For Al2GaP2N (P3m1), the pressure is sought that brings the mean nearest-neighbour distance to 2.161 Å, within 0.001 Å, using RPBE calculations in SIESTA 5.4.2. Calculations are available only at 0, 1.5, 3 and 4.5 GPa.

Starting at 0 GPa, the value is 2.172 Å. So far the result is too high. Because pressure usually brings the atoms closer together, the search moves to 1.5 GPa. The result there is 2.162 Å. The value falls within the tolerance, and no further runs are needed.